Searching crystals that contain indium for a target minimum direct gap

This search targets a minimum direct gap of 0.64 eV (within 0.10 eV) among 9 crystals that contain indium. I calculate candidates one by one with HLE16 in VASP. The structures used here had been relaxed beforehand with r2SCAN, a different method.

Below, the candidates are listed with their mean atomic mass, which is already known.

| candidate | structure | mean atomic mass (u) |
|---|---|---|
| YIn3O6 | R3 | 53 |
| In6SbAsP4 | C222 | 84 |
| ScIn3O6 | R3 | 49 |
| In5As3P2 | R3m | 86 |
| GaIn3O6 | R3 | 51 |
| In2O3 | R-3c | 56 |
| AlIn3O6 | R3 | 47 |
| Al2Ga3InN6 | P-4m2 | 38 |
| InN | wurtzite | 64 |

I guide the selection by a trend seen in earlier results for crystals that contain indium: a higher mean atomic mass mostly comes with a smaller minimum direct gap.

1. The first candidate is ScIn3O6, for which I obtain 3.30 eV.
2. Since the value is too high, the next candidate should have a higher mean atomic mass. I take In5As3P2 (86 u), which yields 0.40 eV.
3. The last two results, joined by a straight line, place the target at a mean atomic mass of roughly 83 u. I take In6SbAsP4, whose mean atomic mass of 84 u is closest, and obtain 0.52 eV.
4. The value lies below the target, so I select InN, with a lower mean atomic mass of 64 u. I find 0.62 eV.

I therefore take this crystal as the one I was looking for, since its result meets the target within the tolerance. In total I made four runs.